We search 11 crystals that contain niobium for a Young's modulus of 274 GPa, allowing 10 GPa. The Young's modulus of each candidate is computed separately with PET-MAD-S 1.6 in UPET.

For each candidate, the mean nearest-neighbour distance is known from earlier calculations and is shown below.

```
candidate,structure,mean nearest-neighbour distance (Å)
TaNbMoP3,Amm2,2.495
TiTa2Nb3N6,Cm,2.155
TaNbAsP,Cm,2.550
TaNbC2,Imm2,2.274
TaNb6,I4/mmm,2.870
Zr2HfNb2N5,R3m,2.231
NbMo3N4,P-6m2,2.175
HfTi2NbN4,P4mm,2.116
Ta4NbN5,P-6m2,2.216
NbPb2,P6_222,3.021
TaNbP4,Cm,2.454
```

The choice is guided by earlier results for crystals that contain niobium: where the mean nearest-neighbour distance is larger, the Young's modulus is mostly lower.

We begin with HfTi2NbN4, which gives 298 GPa.

Since the value is above the target, we turn to NbMo3N4, with a larger mean nearest-neighbour distance of 2.175 Å. It returns 409 GPa.

Against the rule of thumb, NbMo3N4 took the value further from the target. The mean nearest-neighbour distance alone does not decide the outcome, and we go on. Since the value is above the target, we turn to TaNbMoP3, with a larger mean nearest-neighbour distance of 2.495 Å. It returns 280 GPa.

This crystal falls within the tolerance and is therefore the match. The search took three runs.